It was to be found which of 10 crystals of three elements reaches a density of 8.2 g/cm³, within 0.2 g/cm³. For this, the candidates were calculated one at a time with PBE, using VASP. The candidates are listed below together with their mean atomic mass, known from before.

\begin{tabular}{lrr}
\hline
candidate & structure & mean atomic mass (u) \\
\hline
Zn2CdNi & P4/mmm & 75.5 \\
SiGeO4 & Pmn2\_1 & 27.5 \\
Cd2TeSe & Cm & 107.8 \\
YNb3C3 & P-6m2 & 57.7 \\
NaCu7O4 & C2/m & 44.3 \\
Zr2GeO6 & I4/mmm & 39.0 \\
Sc5InN6 & C2/m & 35.3 \\
AgRh3B4 & Pmm2 & 57.5 \\
Al7CoW4 & Imm2 & 81.9 \\
Al3Ni2Rh & P-3m1 & 50.2 \\
\hline
\end{tabular}

In the search, use was made of earlier results for crystals of three elements, which show that a higher density is mostly found together with a higher mean atomic mass.

The search was started with YNb3C3, which gave 5.9 g/cm³. To bring the result up, Al7CoW4 was taken next, as its mean atomic mass of 81.9 u is higher. It gave 9.1 g/cm³. A linear estimate from the last two results places the target at a mean atomic mass of about 75.1 u. The nearest remaining candidate is Zn2CdNi, at 75.5 u, which gave 8.2 g/cm³. The tolerance is met, so this is the crystal that was being looked for.